This page tracks a search: what biaxial strain in the (001) plane brings the strain normal to the plane of TaW6Mo (P2/m) to −1.729 %, to within 0.200 %? The calculations use PET-OMAD-S in UPET 0.3.1. We pick the answer from -2, -1, +1 and +2 %, because those are the only settings we can run.

Starting at −2 %, we obtain 2.095 %.

The current value is too high. Physics tells us that a crystal that is stretched in a plane usually gets thinner across it. On that basis we pick −1 % next and get 1.015 %.

The linear estimate from the last two runs points to about +1.5 %, so we run the nearest setting, +2 %, and get −1.814 %.

With this result inside the tolerance, the search is complete.